## Elemental crystals: selection by maximum zone-centre phonon frequency without LO shift

A search was made among 14 elemental crystals for a maximum zone-centre phonon frequency without LO shift of 119 cm⁻¹, within 10 cm⁻¹, with each candidate calculated in turn using LDA in SIESTA 5.4.2.

Values of the mean nearest-neighbour distance for each candidate were available from earlier calculations and are listed in the following table.

| candidate | structure | mean nearest-neighbour distance (Å) |
|---|---|---|
| Si | Ia-3 | 2.332 |
| Sc | hcp | 3.113 |
| Si | diamond | 2.346 |
| Pt | hcp | 2.718 |
| Nb | hcp | 2.814 |
| Hf | hcp | 3.055 |
| Rh | hcp | 2.652 |
| Sn | I4_1/amd | 3.018 |
| Ga | Cmce | 2.459 |
| Pd | hcp | 2.702 |
| Te | P3_221 | 2.959 |
| Zr | hcp | 3.130 |
| Au | hcp | 2.849 |
| Ge | Ia-3 | 2.446 |

Earlier work on elemental crystals had shown a general tendency for a larger mean nearest-neighbour distance to accompany a lower maximum zone-centre phonon frequency without LO shift, and the search followed this tendency.

1. The first calculation, for Pt, yielded 193 cm⁻¹.
2. Being too high, the result led to the choice of Au, a crystal with a larger mean nearest-neighbour distance of 2.849 Å, which yielded 177 cm⁻¹.
3. To lower the result, a candidate with a larger mean nearest-neighbour distance was selected, namely Te (2.959 Å). It gave 124 cm⁻¹.

This result identified the crystal that had been sought, after three runs.